Which of 12 crystals of three elements has an elastic constant C12 of 20 GPa, within 5 GPa? We calculated the elastic constant C12 with PBEsol in the unnamed code, one candidate at a time.

Earlier calculations provide the volume per atom for all candidates. The table lists them.

| candidate | volume per atom (Å³) |
|---|---|
| MgZnTe2 (R3m) | 30.560 |
| TaNbTe8 (P422) | 28.693 |
| Nb3AlRu2 (P4/mmm) | 15.949 |
| Nb3P2C (R32) | 14.245 |
| TaAl2Cu (P4/mmm) | 14.549 |
| V6SiSn (Pm-3) | 13.642 |
| ThCu2Si2 (P4/nmm) | 16.209 |
| AlGa4P5 (I-4m2) | 20.187 |
| TaAl3Ni2 (P4/mmm) | 13.215 |
| In2Ni3Cu (P-6m2) | 15.435 |
| TaAlPt2 (P4/mmm) | 15.057 |
| Al2RhRu (Heusler) | 13.096 |

Among crystals of three elements, a larger volume per atom mostly goes with a lower elastic constant C12, according to earlier results. This trend guided the search. The first calculation, for AlGa4P5, gives 31 GPa. To lower the result, we chose TaNbTe8, whose volume per atom is larger (28.693 Å³). This gives 20 GPa. The result lies within the tolerance. This crystal is the one sought for a target of 20 GPa, found after two runs.